YScGaN3 (P3m1): finding the right biaxial strain in the (0001) plane for a target volume per atom

Task: tune the biaxial strain in the (0001) plane until YScGaN3 (P3m1) has a volume per atom of 12.27 Å³, within 0.03 Å³. All runs are PBE in VASP 6.6.1. The available settings are limited to -1.5, -0.75, 0, +0.75 and +1.5 %, and the answer must be sought among these.

The first run, at 0 %, gives 11.99 Å³. With the value too low and knowing that stretching a crystal usually gives it more volume, we step over to +1.5 %. That run gives 12.26 Å³. That matches 12.27 Å³ within the tolerance. Search finished.